To find which of 9 crystals of three elements reaches an effective hole mass of 0.658 mₑ within 0.020 mₑ, we ran LDA calculations in FLEUR MaX-R8.1, one candidate at a time. Structure relaxation had been done in advance, with PBEsol. The minimum direct gap of each candidate was already known from earlier calculations and is listed below.

| candidate | minimum direct gap (eV) |
|---|---|
| Al2CdS4 (spinel) | 2.424 |
| AlBP2 (P-4m2) | 0.595 |
| PbTiO3 (P4mm) | 2.161 |
| ScAgO2 (P6_3/mmc) | 2.681 |
| Y2Se2O (Pnma) | 1.552 |
| Al3Sb2As (Imm2) | 1.046 |
| NaScTe2 (I4/mcm) | 0.739 |
| KSnF3 (cubic perovskite) | 1.480 |
| Sr2AsBr (R-3m) | 1.175 |

Earlier results had shown that, for crystals of three elements, the minimum direct gap and effective hole mass mostly rise together, a larger minimum direct gap going with a larger effective hole mass. This informed the choice. A first calculation for PbTiO3 gave 0.463 mₑ. Since the result was too low, we chose ScAgO2, with a larger minimum direct gap (2.681 eV). Its result was 1.418 mₑ. A linear estimate gave about 2.267 eV for the minimum direct gap. The closest candidate left was Al2CdS4, with 2.424 eV, and it came out at 0.646 mₑ. So this was the crystal in question, found after three runs.